Finding the biaxial strain in the (010) plane at which Pt2SiGe (P2_1/m) reaches a target volume per atom

For Pt2SiGe (P2_1/m), which biaxial strain in the (010) plane brings the volume per atom to 16.30 Å³? We accept a result within 0.01 Å³. Calculations are done with PBE, using VASP. Only 0, +0.5, +1 and +1.5 % can be used as settings.

Starting at +1.5 % gives 16.37 Å³.

The value so far is too high. Since stretching a crystal usually gives it more volume, the next setting is +1 %. It gives 16.30 Å³.

That is close enough to 16.30 Å³. We stop here.